The task was to find, by calculation with PBE in GPAW, the biaxial strain in the (001) plane at which InCuAu (Cmcm) has an in-plane stress of 1.0 GPa within 0.2 GPa. Keep in mind that we can run it at -2, -1, +1 and +2 %, and at no other setting.

The first run was at +2 %, with a result of 1.8 GPa. Up to now the value is too high. It is known that more stretching needs more tensile stress. Following that, the search moves on to -1 %, where the result is -1.3 GPa. The linear estimate from the two latest runs is about +1.2 %. At +1 %, the nearest setting available, the result was 1.0 GPa. That meets the target within the tolerance, so there was no need to go further. In all, the search used three runs.